We searched 11 crystals that contain germanium for one with a density of 4.594 g/cm³ (within 0.200 g/cm³). Candidates were calculated one after another with PET-OMat-S in UPET 0.3.1. The table below gives the known mean atomic mass of each candidate.

| candidate | structure | mean atomic mass (u) |
|---|---|---|
| PtIr3Si3Ge | Pm | 116.08 |
| GeSe | rock salt | 75.80 |
| CaGe4S5 | I4/mmm | 49.09 |
| EuGeP2 | P3m1 | 71.63 |
| Na4SiGeO6 | Cm | 24.06 |
| HfZn2Ge | P4/mmm | 95.47 |
| GdNi2Ge2 | I4/mmm | 83.98 |
| NiMoSiGe | P2_1/m | 63.84 |
| MoSiGe | Cmmm | 65.55 |
| Hf4TiSi2GeO16 | P-4m2 | 47.78 |
| CeFeCoGe2 | I-4m2 | 80.03 |

The choice followed earlier results for crystals that contain germanium, in which a higher mean atomic mass was mostly accompanied by a higher density. First calculated was NiMoSiGe, with a density of 7.324 g/cm³. Too high. The next candidate, Hf4TiSi2GeO16, had a lower mean atomic mass of 47.78 u and came out at 6.878 g/cm³. Since the result was too high, we chose Na4SiGeO6, with a lower mean atomic mass (24.06 u). Its result was 2.882 g/cm³. Between 24.06 u and 47.78 u was where the mean atomic mass of the wanted crystal should have been, according to the search rule and the results collected. When the search ended, no candidate left untried had a mean atomic mass in that range. The result nearest to it came from Na4SiGeO6, at 2.882 g/cm³.